# Effect of biaxial strain in the (001) plane on the strain normal to the plane of VGa (Cmcm)

This section determines the biaxial strain in the (001) plane at which VGa (Cmcm) has a strain normal to the plane of 0.86 %, within 0.20 %, using r2SCAN in the unnamed plane-wave code. Runs are restricted to -1.5, -0.75, +0.75 and +1.5 %, and no intermediate settings can be computed.

The first run, at +1.5 %, gives -1.52 %. It is known that a crystal that is stretched in a plane usually gets thinner across it. As the current value is too low, the next setting is +0.75 %, and it gives -0.76 %. From a linear estimate through the last two runs, the target lies at about -0.85 %. The closest setting, -0.75 %, gives 0.76 %. With this, the search is complete after three runs.